Target: a band gap of 2.08 eV (tolerance 0.10 eV) among 13 crystals of four elements. I run PBEsol+D3(BJ) in GPAW 26.7.0 on one candidate after another. I did not relax the structures with the method used for these numbers. They were relaxed with r2SCAN first.

The mean atomic mass is already known for every candidate:

| candidate | mean atomic mass (u) |
|---|---|
| AlInAsP (Cm) | 61.92 |
| Zn2CdCuO4 (P3m1) | 46.34 |
| Mg6Te2Se3S (P3m1) | 55.83 |
| ZnIn2SnO6 (R3) | 50.97 |
| CaZnSi2O6 (C2/c) | 25.76 |
| BaSrHN (Cm) | 59.99 |
| Ba2CuHgO4 (P4/mmm) | 75.35 |
| ZnHg3Se2S2 (Pmm2) | 111.15 |
| Al2Ga2InSb5 (Cm) | 91.70 |
| AlIn2SbN2 (P3m1) | 67.73 |
| Al4GaP4N (Imm2) | 31.56 |
| ZnAlGaS4 (I-4) | 41.48 |
| Mg2GeSnO6 (Cc) | 33.59 |

For crystals of four elements, earlier results suggest that the band gap is mostly smaller where the mean atomic mass is higher. I pick candidates on that basis.

I begin with Ba2CuHgO4 and get 0.00 eV.

The result is too low. Next is Mg2GeSnO6, with a mean atomic mass of 33.59 u, which is lower. It gives 2.08 eV.

This is the crystal I was looking for, and the search ends after two runs.